Calculations with r2SCAN in the unnamed plane-wave code were used to find the thickness of a film with (110) faces that brought the mean nearest-neighbour distance of RuO2 (rutile) to 1.923 Å, within 0.001 Å. Settings available for the runs: 6.3, 9.5, 12.6 and 15.8 Å. Nothing in between could be run.

Run 1 was made at 12.6 Å and gave 1.919 Å.
Since the value was too low and one run gave no direction, the next run was placed at 15.8 Å. Result: 1.922 Å.
At 15.8 Å the value was 1.922 Å, close enough to 1.923 Å. The search ended after two runs.